# Finding the biaxial strain in the (0001) plane that gives NbW2CN2 (P-6m2) the wanted volume per atom

The question is simple to state: what biaxial strain in the (0001) plane gives NbW2CN2 (P-6m2) a volume per atom of 9.938 Å³, to within 0.020 Å³? Calculations with PBEsol in VASP provide the answer. I can only run the calculation at the following settings: -2.4, -1.6, -0.8 and 0 %.

My first run is at -0.8 %. The result is 10.196 Å³. My result is too high at this point. Since stretching a crystal usually gives it more volume, the next setting should be -2.4 %. It gives 9.949 Å³. That meets the tolerance, and the search is complete.